The task was to find the biaxial strain in the (010) plane at which the mean nearest-neighbour distance of GaCuTeS (I2_12_12_1) reached 2.4110 Å, within 0.0006 Å. This was answered with calculations using PBE in VASP. Calculations were possible only at -2.4, -1.6, -0.8 and 0 %, so the search was restricted to these settings.

At 0 %, the first calculation gave 2.4195 Å. The next setting followed from physics: stretching a crystal usually moves its atoms apart. As the value was too high, we ran -1.6 %, which gave 2.4114 Å. This met the requirement, and no further runs were made.